This search looks for a Debye temperature of 247.5 K, within 10.0 K, among 14 crystals that contain gallium. Each candidate is calculated in turn, using PET-MAD-S 1.6 in UPET.

Earlier calculations give the mean nearest-neighbour distance of every candidate. The values are listed below.

```
candidate           mean nearest-neighbour distance (Å)
Ga2InBi2As (I-4m2)                                 2.67
GaCuTeS (Cc)                                       2.37
Ga5GePb2 (P3m1)                                    2.63
AlGa2InS6 (R3)                                     2.40
Ga2InAg3C3 (P-62m)                                 2.08
AlGaIn2N4 (Pm)                                     1.96
Ga5InN6 (P4/mmm)                                   2.07
Y3ScGa2N6 (Cm)                                     2.06
Al5Ga3As4N4 (Cm)                                   1.97
AlGaIn4N6 (P3m1)                                   2.03
LiGa2 (fluorite)                                   2.54
Y4GaN5 (R-3m)                                      2.37
Na3LiGa4S8 (P-4)                                   2.38
Ga4AsP3 (P-43m)                                    2.38
```

The search relies on a rule for crystals that contain gallium. From earlier results, those with a larger mean nearest-neighbour distance mostly show a lower Debye temperature.

1. The first candidate is Ga2InAg3C3. Its Debye temperature comes out as 350.4 K.
2. This is too high. So a crystal with a larger mean nearest-neighbour distance is next: Y4GaN5, with 2.37 Å. It gives 517.4 K.
3. The result for Y4GaN5 moved away from the target, against the rule of thumb. So mean nearest-neighbour distance is not all that counts. The search goes on. Since the value exceeds the target, Ga2InBi2As follows, with a larger mean nearest-neighbour distance of 2.67 Å. It yields 197.2 K.
4. A straight line through the last two results puts the target at a mean nearest-neighbour distance of about 2.62 Å. Among those left, Ga5GePb2 comes nearest (2.63 Å). It gives 170.1 K.
5. Ga5GePb2 goes the wrong way. The mean nearest-neighbour distance alone does not decide the result. We continue. To raise the result, LiGa2 is tried, with a smaller mean nearest-neighbour distance of 2.54 Å. It gives 185.9 K.
6. Below the target, so we move to a smaller mean nearest-neighbour distance. Na3LiGa4S8 has 2.38 Å and gives 247.4 K.

This crystal is the match. The search took six runs.